Using PBEsol in GPAW, I search for the biaxial strain in the (100) plane at which the density of ZrHfPb2O6 (P4mm) equals 9.203 g/cm³, within 0.020 g/cm³. I can only run the calculation at the following settings: -1, 0, +1 and +2 %.

A run at 0 % comes first, and it yields 9.086 g/cm³. My result is too low at this point. Since stretching a crystal usually lowers its density, the next setting should be -1 %. It gives 9.211 g/cm³.

With this I have reached 9.203 g/cm³ within the tolerance, after two runs in all. If I interpolate between the runs, the value of exactly 9.203 g/cm³ lies at about -0.94 %.